Finding the biaxial strain in the (111) plane that gives C (diamond) a chosen volume per atom

Using PBE in VASP, I searched for the biaxial strain in the (111) plane at which C (diamond) has a volume per atom of 5.86 Å³, with a tolerance of 0.02 Å³. The calculations were limited to the settings -1.5, -0.75, 0, +0.75 and +1.5 %. Any answer therefore refers to one of these values rather than to a point in between.

A first run was made at 0 %, and the result is 5.70 Å³. It is known that stretching a crystal usually gives it more volume. As the result up to this point was too low, this pointed towards +1.5 %, which gave 5.87 Å³. The result is within the tolerance of the target, so the search finished after two runs.